Using SevenNet with SevenNet-l3i5, we search for the pressure that brings the volume per atom of GeSn3O8 (I-42m) to 10.67 Å³ within 0.04 Å³. Calculations are available only at 0, 5, 10 and 15 GPa.

The run at 0 GPa returns 11.31 Å³. With the value too high, the next step follows from physics: pressure lowers the volume per atom. Hence 5 GPa, giving 10.97 Å³. A straight line through the last two runs reaches the target at about 9.4 GPa. The nearest available setting, 10 GPa, gives 10.69 Å³. This satisfies the tolerance, and the search is complete after three runs.